**Sc2Ta2Al3 (P6/mmm): setting the strain normal to the plane by means of biaxial strain in the (0001) plane**

Calculations with PET-OMat-S in UPET are carried out at several settings of biaxial strain in the (0001) plane in order to determine where the strain normal to the plane of Sc2Ta2Al3 (P6/mmm) reaches 0.29 %, within 0.03 %. Runs can be carried out at -1, -0.5, +0.5 and +1 % only.

The search begins at +1 %, where the result is -0.29 %. The present value is too low. As a crystal that is stretched in a plane usually gets thinner across it, the appropriate next setting is +0.5 %. The calculation at this setting gives -0.13 %. A straight line through the last two runs reaches the target at about -0.81 %. The nearest available setting is -1 %, which gives 0.28 %. This is sufficiently close to 0.29 %, and the search concludes at this point.